Net spin moment per atom across films that contain iron and the search for a target value

Using r2SCAN in the unnamed code, the net spin moment per atom of 11 films that contain iron is calculated one at a time until one comes to 1.8 μB, within 0.1 μB. The relaxation of the structures was done separately, with PBEsol, before these calculations. We already have the density of states near the Fermi level of each candidate from earlier calculations. I have listed them here:

```
candidate           crystal structure                     film  DOS within 0.2 eV of the Fermi level (states/eV per atom)
Fe3Ge2(11-20)                   P-6m2                    3.9 Å                                                        0.7
MnFePdSi(110)                   F-43m                    8.2 Å                                                        0.6
AlFe(110)                   CsCl type                    6.2 Å                                                        0.8
FeP(100)                         Pnma                    5.1 Å                                                        0.8
FeOsMoB4(001)                       –  12 Å, Os at the surface                                                        0.4
LiFeO2(11-20)                    R-3m                    5.6 Å                                                        0.6
FeNi3B4(010)                     Amm2                    7.1 Å                                                        0.3
Mn5Fe3Ru2B10(100)                   –   7 Å, Ru at the surface                                                        0.4
FeNi(100)                          C2                    6.0 Å                                                        0.7
Mn2FeCuPd2Si2(110)                  –   8 Å, Cu at the surface                                                        0.4
Fe2CoNi2(110)                  I4/mmm                    7.0 Å                                                        1.0
```

In earlier results for films that contain iron, the ones with a higher density of states near the Fermi level were mostly also the ones with a larger net spin moment per atom, and that guided the order of the search. I started with AlFe(110), which gave 1.1 μB. The value is too low, so the next choice was Fe2CoNi2(110), whose density of states near the Fermi level is higher at 1.0 states/eV per atom. It came out at 1.8 μB. That matches the target of 1.8 μB within the tolerance, so this is the crystal I was looking for. It took two runs to find it.